# Minimum optical phonon frequency of Ba2HfPbO6 (P4/mmm) as a function of biaxial strain in the (001) plane

The minimum optical phonon frequency of Ba2HfPbO6 (P4/mmm) was to be brought to 35.3 cm⁻¹, within 2.0 cm⁻¹, by choice of the biaxial strain in the (001) plane. The runs used PET-MAD-S 1.6+D3(BJ) in UPET. Only the settings 0, +1, +2 and +3 % were available for the runs.

The run at +1 % came first and gave 76.9 cm⁻¹.

The result exceeded the target, but a single run gave no direction. A second run at +3 % gave 36.2 cm⁻¹. This was within the tolerance, and the search ended after two runs.